At which share of P replaced by As does the density of AlGa2P3 (I-4m2) reach 4.74 g/cm³, within 0.06 g/cm³? Calculations with PBEsol in the unnamed plane-wave code should answer this. The choice is limited to 0, 33.3, 50, 83.3 and 100 %. Settings in between can't be run.

The first run, at 50 %, gives 4.20 g/cm³. That is too low. One run alone does not tell which way to go, so the next is at 0 %. It gives 3.55 g/cm³. That step went the wrong way, so the next run is on the other side, at 100 %. It gives 4.76 g/cm³. This meets the target, and we stop. By interpolation between the runs, the exact target of 4.74 g/cm³ would lie at about 98.2 %.